Mean nearest-neighbour distance of MgSiO3 (R-3) as a function of biaxial strain in the (0001) plane

At which biaxial strain in the (0001) plane does the mean nearest-neighbour distance of MgSiO3 (R-3) reach 1.826 Å, within 0.002 Å? Calculations with PBE in GPAW answer this. The settings available for runs are -3, -2, -1 and 0 %, and no others.

A run at 0 % comes first. It gives 1.836 Å. The value so far is too high. We know that stretching a crystal usually moves its atoms apart. This points to -2 % as the next setting. It gives 1.816 Å. A straight line through the two latest points suggests -1.0 %. Running at -1 %, as close as the settings allow, gives 1.826 Å. This result meets the target. The search stops after three runs.